Choosing from crystals of space group R-3m on the basis of Young's modulus

The task is to find, among 9 crystals of space group R-3m, one with a Young's modulus of 23 GPa to within 5 GPa. Candidates are calculated one by one with PBE in the unnamed plane-wave code. For each candidate, the volume per atom has already been calculated. The values are as follows.

```json
[
  {"candidate": "Sn2Se3S", "volume per atom (Å³)": 27.242},
  {"candidate": "Ga3In2N5", "volume per atom (Å³)": 11.036},
  {"candidate": "Na3LiI4", "volume per atom (Å³)": 32.863},
  {"candidate": "Li4CdP2", "volume per atom (Å³)": 19.187},
  {"candidate": "Li4GaBSb2", "volume per atom (Å³)": 17.282},
  {"candidate": "MgZn3Sn2O8", "volume per atom (Å³)": 11.907},
  {"candidate": "RbKCu2O3", "volume per atom (Å³)": 25.436},
  {"candidate": "AlIn", "volume per atom (Å³)": 22.282},
  {"candidate": "NbSn3S8", "volume per atom (Å³)": 24.203}
]
```

In earlier results for crystals of space group R-3m, those with a larger volume per atom have mostly shown a lower Young's modulus. The search makes use of this. For NbSn3S8, the first candidate, the Young's modulus comes out at 50 GPa. With the result above the target, Sn2Se3S follows, having a volume per atom of 27.242 Å³, which is larger. Its result is 50 GPa. The result exceeds the target. The next candidate is therefore Na3LiI4, whose volume per atom is larger at 32.863 Å³, and it yields 22 GPa. As the value meets the target of 23 GPa within the tolerance, the search ends with this crystal.